# Finding the pressure that gives TaVO5 (Pm) a chosen density

We want to find the pressure at which TaVO5 (Pm) has a density of 6.08 g/cm³, give or take 0.02 g/cm³. To get there we run PET-MAD-S 1.6 calculations in UPET. Keep in mind that runs are possible only at 0, 1.5, 3 and 4.5 GPa, and at no other setting.

A first run at 3 GPa gives 6.17 g/cm³.

Here the physics tells us where to go: pressure raises the density. Our value is too high, so we step to 0 GPa and get 5.95 g/cm³.

A straight line through the two most recent points crosses the target at about 1.8 GPa. Running at the nearest setting, 1.5 GPa, gives 6.07 g/cm³.

This is close enough to 6.08 g/cm³, and we can stop after three runs.

The table below lists every run from this section, in the order we ran them.

| pressure (GPa) | density (g/cm³) |
|---|---|
| 3 | 6.17 |
| 0 | 5.95 |
| 1.5 | 6.07 |